Goal: find the share of Au replaced by In at which the lattice parameter a of Au (bcc) equals 3.23 Å to within 0.02 Å. Method: PET-OMAD-S calculations in UPET. For this question, the set of allowed settings is fixed: 0, 25, 50, 75 and 100 %.

Starting at 75 %, the calculation gives 3.57 Å. The value is above the target. With only one run we cannot tell which way to move, so we try 25 %. The result is 3.30 Å.

The result moved toward the target but did not reach it. So we go further, to 0 %, and get 3.24 Å. The value is close enough to the target of 3.23 Å, so no further run is needed.